## Identification of a crystal with a specified formation energy among crystals of four elements

Among 15 crystals of four elements, a crystal is sought whose formation energy is −2.7933 eV/atom, to within 0.1000 eV/atom. For this purpose the formation energy is calculated candidate by candidate with PBEsol using VASP.

The candidates are listed below together with their mean atomic mass, which is already known.

```
candidate	structure	mean atomic mass (u)
Zn2Al2Pd5Pt7	I-42m	130.1
NbBiH2O6	R-3	40.0
In4B4Sb5As3	Pmm2	83.5
GeSnTe3S	P1	101.0
B3SbAsP	Imm2	43.3
ZrHfTi2Si4	Pmm2	59.7
Sr2TaInO6	P2_1/c	56.7
MgCd2TeSe2	Cmc2_1	89.1
Na2TaNbO6	Fm-3m	41.6
Sc3AlIn3N7	Cm	43.2
HfVRuN3	I4mm	62.1
Sc4ZnCdO8	R3m	34.7
ZnCd2HgS4	Pm	77.4
In8Co2AgAu	P422	111.8
Zr3SiGe2N8	Pm	39.9
```

In earlier results for crystals of four elements, the formation energy mostly rises with the mean atomic mass, a higher mean atomic mass going with a higher formation energy. This trend guides the selection.

As the first candidate, B3SbAsP is taken. Its formation energy comes out as 0.0636 eV/atom. To lower the result, a crystal with a lower mean atomic mass is required, and Sc4ZnCdO8, with 34.7 u, is selected. It gives −2.8595 eV/atom. With this, the crystal that was sought has been found.